Question: at which biaxial strain in the (0001) plane does the volume per atom of NaS (P-62m) reach 22.860 Å³, within 0.050 Å³? Answered by calculations with PBE in VASP 6.6.1. The calculations can be done at 0, +0.8, +1.6 and +2.4 % and at no other settings.

Run 1, at +1.6 %, gives 23.480 Å³. The value is too high. Stretching a crystal usually gives it more volume, so the search moves to +0.8 %, which gives 23.165 Å³. Straight-line estimate: +0.03 %. Next run at the nearest available setting, 0 %. Result 22.860 Å³. That meets the target 22.860 Å³ within tolerance. Search stopped after three runs.